Target: a Young's modulus of 78 GPa within 9 GPa, among 11 crystals of four elements. Each candidate was calculated individually with LDA using SIESTA 5.4.2. Earlier calculations give the following values of the formation energy for the candidates.

```
candidate           formation energy (eV/atom)
Sr2TiIrO6 (P4/mmm)                      −2.939
Sr2SiGeO6 (Fm-3m)                       −2.963
Li6BrClO2 (P4/mmm)                      −2.098
BaNiAgP2 (I-4m2)                        −0.542
ZnCd3Te2S2 (Cmm2)                       −0.472
Ba2TiPbO6 (Fm-3m)                       −2.880
Cd2HgSeS2 (P3m1)                        −0.530
LiAl2AgTe4 (I-4)                        −0.471
Zn5Hg2TeS6 (R3m)                        −0.588
MgCdHgS3 (P3m1)                         −0.871
ZnGa4CdO8 (F-43m)                       −2.079
```

The choice of candidates relied on earlier results for crystals of four elements, in which the Young's modulus is mostly lower where the formation energy is higher. Starting with Sr2TiIrO6, the Young's modulus comes out as 269 GPa. This is above the target, so a crystal with a higher formation energy was chosen next: MgCdHgS3, whose formation energy is −0.871 eV/atom. It gives 44 GPa. Too low. Moving to a lower formation energy, the next candidate is ZnGa4CdO8 (−2.079 eV/atom), which yields 184 GPa. The search ended without a match. From the results obtained and the selection rule, the target crystal is expected to have a formation energy between −2.079 eV/atom and −0.871 eV/atom, but none of the untried candidates falls in this interval. The closest value was obtained for MgCdHgS3, at 44 GPa.